Here the aim is to find, among 10 crystals of space group R3 that contain oxygen, one with a transverse speed of sound of 2.947 km/s, within 0.080 km/s. The calculations use SevenNet-l3i5 in SevenNet and cover one candidate at a time. Earlier calculations give the volume per atom for every candidate. They are listed below.

| candidate | volume per atom (Å³) |
|---|---|
| HfZn2SiO6 | 10.54 |
| AlFe3O6 | 10.06 |
| Mg2GeSnO6 | 10.74 |
| HfZn2GeO6 | 10.86 |
| Zn2GePbO6 | 11.47 |
| MgCdSn2O6 | 12.60 |
| Lu2AlGaO6 | 11.39 |
| ScAlO3 | 10.64 |
| TiZn2GeO6 | 10.26 |
| MgZn3Cd2O6 | 13.82 |

The choice is guided by earlier results. For crystals of space group R3 that contain oxygen, those with a larger volume per atom mostly show a lower transverse speed of sound.

1. The first calculation is for HfZn2GeO6. Its transverse speed of sound is 3.357 km/s.
2. The value is too high. So the search moves to a larger volume per atom. The next candidate is Zn2GePbO6 (11.47 Å³), which gives 2.858 km/s.
3. On a straight line through the last two points, the target lies at a volume per atom of about 11.36 Å³. Lu2AlGaO6, with 11.39 Å³, is nearest among those left. Its result is 2.969 km/s.

This crystal fits. Three runs were made in all.